### Finding the right biaxial strain in the (001) plane for a chosen volume per atom in CoNi2RuSi8 (P2/m)

We look for the biaxial strain in the (001) plane that gives CoNi2RuSi8 (P2/m) a volume per atom of 13.3 Å³, within 0.1 Å³. Each run is an r2SCAN calculation in the unnamed plane-wave code. Runs were possible at a fixed set of settings only. These were -3, -2, -1 and 0 %.

A first calculation at -1 % gives 13.1 Å³. The search tries 0 % next and gets 13.3 Å³. The reason for this choice is simple. The value was too low, and stretching a crystal usually gives it more volume. That is within the tolerance, and the search ends.